### ZnS (P6_3mc): the biaxial strain in the (10-10) plane that gives the wanted band gap

The aim is a band gap of 2.15 eV for ZnS (P6_3mc), within 0.01 eV. The biaxial strain in the (10-10) plane required is searched for with PBEsol in VASP. No settings other than -0.8, 0, +0.8 and +1.6 % were considered in the runs.

The first calculation, at +1.6 %, results in 1.94 eV. A value that is too low was obtained in the first run, which used the extreme setting. Only one side is therefore left, and +0.8 % is run next, giving 2.03 eV. A linear estimate from the last two runs places the target at about -0.27 %, so the nearest available setting, 0 %, is used. It gives 2.12 eV. The change was in the right direction but too small. A run further on, at -0.8 %, gives 2.15 eV. With 2.15 eV at -0.8 %, the target is reached, and the search is completed after four runs.